Which of 10 crystals of space group Pmc2_1 that contain oxygen has a density of 5.029 g/cm³, within 0.200 g/cm³? We calculate the density for one candidate at a time with MACE-MPA-0 in MACE.

The mean atomic mass is already known for each candidate and is listed below.

| candidate | mean atomic mass (u) |
|---|---|
| BaPbS2O8 | 44.72 |
| Mg2AgBiO4 | 53.68 |
| HfWO5 | 63.19 |
| InCuSnO4 | 51.58 |
| TaGaO4 | 52.44 |
| NbGaO4 | 37.77 |
| TiVO4 | 27.13 |
| BaSc2HfO6 | 50.17 |
| VGaO4 | 30.78 |
| CaAlNO | 24.27 |

Looking at earlier results for crystals of space group Pmc2_1 that contain oxygen, a higher mean atomic mass usually comes with a higher density. The search makes use of this.

Starting with HfWO5, the calculation gives 5.841 g/cm³.

Since the result is above the target, the next candidate should have a lower mean atomic mass. We pick Mg2AgBiO4 (53.68 u), which gives 6.345 g/cm³.

Contrary to expectation, Mg2AgBiO4 takes us further from the target. The mean atomic mass is evidently not the whole story, and the search continues. With the result above the target, we try NbGaO4, whose mean atomic mass of 37.77 u is lower. Its result is 4.888 g/cm³.

That makes it the crystal the search was after, and it ends after three runs.